To find which of 9 crystals of space group Pmm2 that contain nitrogen has a density of states near the Fermi level of 0.72 states/eV per atom within 0.02 states/eV per atom, we run WC calculations in FLEUR MaX-R8.1, one candidate at a time. The crystal structures had been relaxed beforehand with r2SCAN. The mean atomic mass is already known for each candidate and is listed below.

| candidate | mean atomic mass (u) |
|---|---|
| Ta2WMoN4 | 87 |
| Nb3MoN4 | 54 |
| BaPbNCl | 98 |
| CrWN2 | 66 |
| NbVCN | 42 |
| TiNbCN | 42 |
| ZrNb3N4 | 53 |
| ZrHfNb2N4 | 64 |
| TiNbN2 | 42 |

Among crystals of space group Pmm2 that contain nitrogen, earlier results indicate that the mean atomic mass and the density of states near the Fermi level tend to move in opposite directions. This is used to guide the choice. The first candidate is CrWN2, with a density of states near the Fermi level of 0.63 states/eV per atom. Too low, so a lower mean atomic mass is called for. The next choice is ZrNb3N4, at 53 u, and it yields 0.37 states/eV per atom. Here the trend fails: ZrNb3N4 lands further from the target, so factors other than the mean atomic mass must play a part. The search goes on. Since the result is below the target, the next candidate should have a lower mean atomic mass. We pick NbVCN (42 u), which gives 0.71 states/eV per atom. That makes it the crystal the search was after, and it ends after three runs.